For Bi4PIO4 (C2/m), the aim is a minimum direct gap of 0.26 eV within 0.01 eV. The biaxial strain in the (001) plane is varied, and each setting is calculated with PBEsol in GPAW 26.7.0. Only the settings -0.75, 0, +0.75 and +1.5 % were available for the runs.

We begin at 0 %, which yields 0.21 eV.

This is too low, and a single run does not show which way to go. A second run at -0.75 % gives 0.17 eV.

From a straight line through the latest two values, the target falls at roughly +0.94 %. Running the nearest setting, +0.75 %, gives 0.26 eV.

This is within the tolerance, and the search ends with three runs in total.